# Adjustment of strain along [100] under uniaxial stress to a target mean nearest-neighbour distance in Ca2TaAlO6 (I4/m)

We determine the strain along [100] under uniaxial stress for which the mean nearest-neighbour distance of Ca2TaAlO6 (I4/m) comes to 1.978 Å, within 0.001 Å, by a sequence of calculations with LDA in VASP. At settings other than -3, -2, -1 and 0 %, no runs could be done.

The search begins at 0 %, where the result is 1.991 Å. It is known that stretching a crystal usually moves its atoms apart. With the current value too high, the search therefore moves to −1 %, where the result is 1.987 Å. A straight line fitted through the two latest points meets the target near −3.3 %. The closest setting available, −3 %, yields 1.978 Å. This result is close enough to the target of 1.978 Å, so the search stops here, after three runs in total.